Selection from crystals of three elements by density

Which of 10 crystals of three elements has a density of 5.687 g/cm³ within 0.300 g/cm³? To answer this, the density was calculated candidate by candidate using r2SCAN in VASP.

For all candidates, the mean atomic mass is already known and is given in the following table.

| candidate | mean atomic mass (u) |
|---|---|
| BaCd4Pt2 (P4_2/mnm) | 139.6 |
| GaAl3N4 (P3m1) | 25.8 |
| Ga3As2P (P3m1) | 65.0 |
| Ga5CuSe8 (P-42m) | 74.6 |
| NaLi4Hg (F-43m) | 41.9 |
| In2SbAs (R3m) | 106.6 |
| Li3HS (Pm-3m) | 10.8 |
| CaSn3Se4 (Pm-3m) | 89.0 |
| YWH2 (R-3m) | 68.7 |
| GaAlN2 (P-4m2) | 31.2 |

The choice of candidates relied on earlier results for crystals of three elements, in which the density is mostly higher where the mean atomic mass is higher.

1. First, Li3HS was calculated. The result is 1.654 g/cm³.
2. Too low. Moving to a higher mean atomic mass, the next candidate is Ga5CuSe8 (74.6 u), which yields 5.168 g/cm³.
3. A straight line through the last two points reaches the target at a mean atomic mass of about 84.0 u. Among the candidates not yet calculated, CaSn3Se4 (89.0 u) is closest and yields 5.464 g/cm³.

This crystal meets the criterion, and the search stops here.